Which of 11 crystals that contain hafnium has a maximum zone-centre phonon frequency without LO shift of 937.51 cm⁻¹, within 20.00 cm⁻¹? We calculate the maximum zone-centre phonon frequency without LO shift for one candidate at a time with PBEsol in VASP.

The table lists the mean atomic mass of each candidate. These values are already known.

| candidate | mean atomic mass (u) |
|---|---|
| MgHfN2 (I-42d) | 57.70 |
| HfTiS4 (I4_1/amd) | 59.10 |
| Ba3HfSn2O9 (P-3m1) | 64.79 |
| Hf3Si3N8 (P-6) | 52.27 |
| SrHfO3 (P4/mbm) | 62.82 |
| HfGe5N8 (R-3m) | 46.69 |
| HfWC2 (P4/mmm) | 96.59 |
| HfWCN (P3m1) | 97.09 |
| SrHf2SnO6 (P4/mmm) | 65.93 |
| HfRe2 (P6_3/mmc) | 183.64 |
| HfSi5N8 (R-3m) | 30.78 |

In earlier results for crystals that contain hafnium, the mean atomic mass and the maximum zone-centre phonon frequency without LO shift mostly move in opposite directions. A higher mean atomic mass points to a lower maximum zone-centre phonon frequency without LO shift. This guides the search.

First candidate: Ba3HfSn2O9. Result: 782.62 cm⁻¹. This falls short. The next candidate, HfSi5N8, has a lower mean atomic mass of 30.78 u. Its result is 936.64 cm⁻¹. This crystal meets the target of 937.51 cm⁻¹. The search ends here.